The task is to find the pressure at which the band gap of RbGeI3 (cubic perovskite) reaches 0.205 eV, within 0.020 eV. Calculations with PBE in ABINIT answer this. Calculations are available only at 0, 0.5, 1, 1.5 and 2 GPa.

Run 1 is at 1.5 GPa and gives 0.301 eV. The value so far is above the target. The direction of change is not yet known. A second run at 1 GPa gives 0.387 eV. By a straight line through the last two results, the target lies at about 2.06 GPa. Of the available settings, 2 GPa is nearest. It yields 0.219 eV. At 2 GPa the value of 0.219 eV lies close enough to 0.205 eV. The search stops after three runs.